Among 12 crystals of space group Amm2, we look for one whose density equals 4.52 g/cm³ within 0.06 g/cm³. SevenNet calculates the density at the SevenNet-l3i5+D3(BJ) level for one candidate at a time. The following table gives the mean atomic mass of every candidate.

```
candidate  mean atomic mass (u)
Al3InN4                   31.47
Ga4SbAs2P                 72.68
Al4SbAs2P                 51.31
BaCaTi2O6                 36.91
SrZrO3                    45.37
BaSrTi2O6                 41.67
AlGaB2N4                  21.79
Ca2ZrTiO6                 31.52
BaSrZr2O6                 50.34
Sr2ZrTiO6                 41.03
Sr2ScNbO6                 40.91
In4SbAs2P                 95.23
```

Earlier results for crystals of space group Amm2 show that a higher mean atomic mass mostly goes with a higher density. This guides the choice of the next candidate.

First, Sr2ScNbO6 yields 4.99 g/cm³. The result exceeds the target. We move to a lower mean atomic mass and take AlGaB2N4 (21.79 u), which yields 4.39 g/cm³. The linear estimate from the last two results points to a mean atomic mass near 25.93 u. We take Al3InN4 (31.47 u), the nearest of those left, and get 4.50 g/cm³. That result matches the target within the tolerance, and this crystal is the one the search looks for.